For AlCu (P4/mmm), the biaxial strain in the (110) plane is sought at which the strain normal to the plane comes to 0.551 %, with a tolerance of 0.100 %. Each run uses PBE as implemented in the unnamed code. The available runs are restricted to the settings -2, -1, +1 and +2 %.

The search starts at +1 %, where the result is −0.557 %. As the current value is too low and a crystal that is stretched in a plane usually gets thinner across it, the search moves to −1 %. The result there is 0.518 %. The value is within the tolerance of the target, so the search stops here, after two runs in total.